The uniaxial stress of BeS (zinc blende) should come to -5.45 GPa, within 0.60 GPa. The question is which strain along [111] under uniaxial stress achieves this, and PET-OMAD-S calculations in UPET settle it. Runs were possible at a fixed set of values, namely -3, -1.5, +1.5 and +3 %.

We start at -1.5 %. The result is -2.86 GPa. The value stands too high at this point. Because more stretching needs more tensile stress, the right move is clear. The search goes to -3 %. There it finds -5.77 GPa. That counts as a match for -5.45 GPa. The search stops after two runs.